At which strain along [010] under uniaxial stress does the maximum zone-centre phonon frequency without LO shift of BaTiO3 (Amm2) come to 528 cm⁻¹, within 2 cm⁻¹? Calculations with PBEsol, carried out in VASP, are used to answer this. The settings for which runs can be made are limited to -1.5, 0, +1.5 and +3 %. Values between or beyond these cannot be calculated.

At 0 %, the first calculation yields 520 cm⁻¹. The value is too low, and with only one run the direction is undetermined. The second run, at −1.5 %, gives 519 cm⁻¹. Since the last step went the wrong way, +3 %, on the opposite side, is tried next. The result is 533 cm⁻¹. A linear estimate from the last two results places the target at about +1.4 %. The closest setting available, +1.5 %, gives 525 cm⁻¹. The search ends without a setting that reaches 528 cm⁻¹ within the tolerance. Between the neighbouring settings +1.5 % and +3 % the target is crossed, but neither result is close enough. Of the two, +1.5 % comes closest with 525 cm⁻¹. Interpolating linearly gives about +2.1 %.